# Selecting one of the crystals of three elements by its effective hole mass

Which of 9 crystals of three elements reaches an effective hole mass of 3.05 mₑ, within 0.07 mₑ? To answer this, I computed the effective hole mass of one candidate at a time with PBE in CP2K. All calculations start from structures that I relaxed previously with PBEsol. The band gap of every candidate is known from earlier calculations and is given in the following table.

```json
[
  {"candidate": "MgZn5S6", "structure": "P3m1", "band gap (eV)": 2.24},
  {"candidate": "Sr3TeO6", "structure": "R-3", "band gap (eV)": 3.27},
  {"candidate": "ZrHf3O8", "structure": "P2_1", "band gap (eV)": 3.81},
  {"candidate": "ScGa3O6", "structure": "R3", "band gap (eV)": 3.32},
  {"candidate": "Al3InO6", "structure": "R3", "band gap (eV)": 3.69},
  {"candidate": "Ga2AsP", "structure": "P-4m2", "band gap (eV)": 1.06},
  {"candidate": "LaScS3", "structure": "Pnma", "band gap (eV)": 1.73},
  {"candidate": "Al5C3N", "structure": "P6_3mc", "band gap (eV)": 0.87},
  {"candidate": "NbVO5", "structure": "Pm", "band gap (eV)": 0.94}
]
```

Among crystals of three elements, a larger band gap has in earlier calculations mostly gone together with a larger effective hole mass, and I relied on this to choose the next candidate. My first calculation was for LaScS3, giving 0.44 mₑ. Since the result is below the target, the next candidate was ZrHf3O8, with a larger band gap of 3.81 eV. This gave 3.04 mₑ. The crystal thus meets the criterion, and the search was complete after two runs.